The task is to find the biaxial strain in the (100) plane at which Sb2Se3 (Pnma) has a band gap of 0.65 eV, within 0.03 eV. The calculations use HSE06@PBE in GPAW 26.7.0. The structures were not relaxed with the method used here. They were relaxed with PBE+D3(BJ) first. Results can be obtained at -4.5, -3, -1.5 and 0 % only.

A first calculation at −1.5 % yields 1.01 eV. The result lies above the target. The direction is not yet known from a single run. A second run at 0 % gives 1.24 eV. By a straight line through the last two results, the target lies at about −3.8 %. The nearest setting available is −4.5 %. There the result is 0.64 eV. This is within the tolerance of the target. The search ends with three runs in total.

The runs, in the order in which they were made, are as follows.

| strain (%) | band gap (eV) |
|---|---|
| −1.5 | 1.01 |
| 0 | 1.24 |
| −4.5 | 0.64 |